### Biaxial strain in its plane required for a target electron affinity in SnSe2 (single layer)

The question was at which biaxial strain in its plane the electron affinity of SnSe2 (single layer) reached 5.352 eV, within 0.010 eV. It was answered with LDA calculations in GPAW. Runs were available for -1.2, 0, +1.2 and +2.4 %, and only for these.

The run at 0 % came first and yielded 5.425 eV. The first value exceeded the target, and a second run at −1.2 % was needed to find the direction. It gave 5.354 eV. The search ended here, since the result was within the tolerance.